The pressure needed for a given volume per atom of Ta6NbC7 (R-3m)

This section finds the pressure at which the volume per atom of Ta6NbC7 (R-3m) comes to 10.97 Å³, within 0.02 Å³, using calculations with MACE-MPA-0 in MACE. Calculations are available only at 0, 3, 6, 9 and 12 GPa.

The first run, at 0 GPa, gives 11.21 Å³. So far the value is too high. It is known that pressure lowers the volume per atom, and this points to 6 GPa as the next setting. The calculation there gives 11.04 Å³. A straight line through the last two runs reaches the target at about 8.5 GPa. The nearest available setting is 9 GPa, which gives 10.96 Å³. That is close enough to the target of 10.97 Å³, and the search stops here.